Tuning the density of AlAgS2 (P3m1) by share of Al replaced by Ga

At which share of Al replaced by Ga does the density of AlAgS2 (P3m1) come to 5.4 g/cm³, within 0.1 g/cm³? I settle this with PBEsol calculations in GPAW 26.7.0. The set of settings I can compute is fixed to 0, 33.3, 66.7 and 100 %, and no other setting can be checked.

I start at 33.3 %. The result is 4.9 g/cm³.

Too low so far. Since a single point does not tell me the direction, I run at 66.7 % as well and obtain 5.2 g/cm³.

The linear estimate from the last two runs is about 89 %. The closest setting is 100 %. It gives 5.4 g/cm³.

With this the target is met, and I close the search after three runs.